**Locating a wanted band gap among crystals of space group P1**

The task is to find, among 10 crystals of space group P1, the one with a band gap of 1.38 eV within 0.10 eV. Calculations with PBEsol in VASP 6.6.1 treat the candidates one by one. The table below lists the mean nearest-neighbour distance for each candidate, taken from earlier calculations.

\begin{tabular}{lr}
\hline
candidate & mean nearest-neighbour distance (Å) \\
\hline
Ba3SrSn4O8 & 2.22 \\
Sc4AlGa2BN8 & 1.87 \\
Sn2Sb2Te5 & 2.98 \\
TiSiSnO6 & 1.72 \\
Si10Ge5C & 2.23 \\
In2CdSeS3 & 2.50 \\
Na8GeSnO6 & 2.12 \\
Mg3Si2Ge2SnN8 & 1.87 \\
KNa3H4S4 & 1.86 \\
Ga12BiSb2As3P6 & 2.40 \\
\hline
\end{tabular}

The search relies on a trend from earlier results for crystals of space group P1: where the mean nearest-neighbour distance is larger, the band gap is mostly smaller. The first result, for Si10Ge5C, is 0.00 eV. That is too low, so the next candidate has a smaller mean nearest-neighbour distance: TiSiSnO6, with a mean nearest-neighbour distance of 1.72 Å. It gives 3.30 eV. A linear estimate from the last two results places the target near a mean nearest-neighbour distance of 2.02 Å. The closest candidate left is Na8GeSnO6, at 2.12 Å, which yields 1.78 eV. By a linear estimate, the target corresponds to a mean nearest-neighbour distance of about 2.23 Å. Of the candidates left, Ba3SrSn4O8 with 2.22 Å comes closest and returns 1.46 eV. With this match, the search concludes after four runs.